Question: what biaxial strain in the (0001) plane gives Zr4AlInN2 (P-6m2) a mean nearest-neighbour distance of 2.4312 Å, within 0.0010 Å? Runs at several settings with PET-OMAD-S in UPET answer it. Possible runs are restricted to the settings -2, -1, 0, +1 and +2 %.

The first run, at +2 %, gives 2.4569 Å. The value so far is too high. Since stretching a crystal usually moves its atoms apart, the next setting should lie on the side that corrects this, so the next run uses +1 %. It gives 2.4513 Å.

A straight line through the last two runs reaches the target at about −2.6 %. The nearest available setting is −2 %, which gives 2.4317 Å. This is within the tolerance, so the search stops here.